**Lattice parameter a of LaAgSO (P3m1) as a function of pressure**

We sought the pressure at which the lattice parameter a of LaAgSO (P3m1) reaches 4.0645 Å within 0.0010 Å, using PET-OMAD-S+D3(BJ) calculations in UPET 0.3.1. Calculations are available only at the following settings: 0, 0.5, 1 and 1.5 GPa.

The search started at 0 GPa with a result of 4.0937 Å. Because pressure usually shortens the lattice parameters, a value that is too high indicates on which side the target lies. The next run was therefore made at 0.5 GPa and yielded 4.0844 Å.

Drawing a straight line through the two most recent runs gives an estimate of about 1.57 GPa. The nearest setting available is 1.5 GPa, which yields 4.0641 Å. With the target of 4.0645 Å reproduced within the tolerance, the search is complete.